Task: find the pressure at which In2TeSe (R3m) has a lattice parameter c of 25.18 Å (tolerance 0.08 Å). Method: LDA, in CP2K 2026.2. The admissible settings are 0, 2, 4 and 8 GPa, and no others.

Run 1 (4 GPa): 24.07 Å. The value is too low. Given that pressure usually shortens the lattice parameters, the appropriate next setting is 0 GPa. The run with 0 GPa gives 25.18 Å. The result lies within the tolerance around the target 25.18 Å. The search stops after two runs.